For Sr2HfSnO6 (P4/mmm) we ask which pressure gives a minimum direct gap of 3.06 eV within 0.01 eV. The answer comes from a series of revPBE calculations carried out in FLEUR. Keep in mind that the structures were not relaxed with the same method: the relaxation was done with PBE. Our choice is restricted to 0, 1.5, 3 and 4.5 GPa, because these are the only settings at which a run can be done.

We begin with 0 GPa, which gives 2.78 eV. The first run used a setting at one end of the range, and its value came out too low. That leaves only settings on one side, so the next run uses 3 GPa, which gives 2.97 eV. Drawing a straight line through the last two points, we expect the target at about 4.4 GPa. At 4.5 GPa, the nearest setting we can use, the result is 3.06 eV. With this, we are within the tolerance of the target, and no further runs are needed.